Which of 10 crystals of space group P6/mmm had a density of 8.02 g/cm³, within 0.20 g/cm³? The density was calculated for one candidate at a time with r2SCAN+rVV10 in the unnamed plane-wave code.

The mean atomic mass was already known for every candidate, as the table below lists.

```
candidate  mean atomic mass (u)
YZn3C2                    51.51
ZnC6                      19.64
ZrCo6Ge6                  67.74
LaIr3Si2                 128.62
TiB2                      23.16
Ni6MoSi6                  47.43
ScZn3C2                   44.19
Ti                        47.87
Mn3CdGe2                  70.41
LaZn3C2                   59.85
```

Among crystals of space group P6/mmm, a higher mean atomic mass had mostly gone together with a higher density in earlier results. The search made use of this.

The first candidate was Ti, with a density of 4.71 g/cm³. The result fell short, so a crystal with a higher mean atomic mass came next. Mn3CdGe2, at 70.41 u, gave 6.81 g/cm³. With the result too low, the next pick was LaIr3Si2, whose mean atomic mass was higher at 128.62 u. It gave 12.82 g/cm³. That was where the search stopped. Both the earlier results and the guiding rule pointed to a mean atomic mass between 70.41 u and 128.62 u, but none of the remaining candidates sat in that window. Mn3CdGe2 had come closest, at 6.81 g/cm³.